For Pb5Te4S (I4/mmm), the pressure is varied until the band gap reaches 0.440 eV within 0.006 eV. Each run is a PBE calculation in VASP. The data set covers 0, 0.5, 1, 1.5 and 2 GPa and no intermediate settings.

At 0 GPa, the starting run gives 0.497 eV. With the first run at an extreme setting and a result above the target, there is no room to go further out. The search continues with 0.5 GPa and obtains 0.470 eV. A linear estimate from the previous two runs gives about 1.06 GPa. Next comes 1 GPa, the nearest available setting, with 0.442 eV. Since this lies within the tolerance of the target, no further runs are needed.

The table below lists every run described above, in the order in which they were made.

| pressure (GPa) | band gap (eV) |
|---|---|
| 0 | 0.497 |
| 0.5 | 0.470 |
| 1 | 0.442 |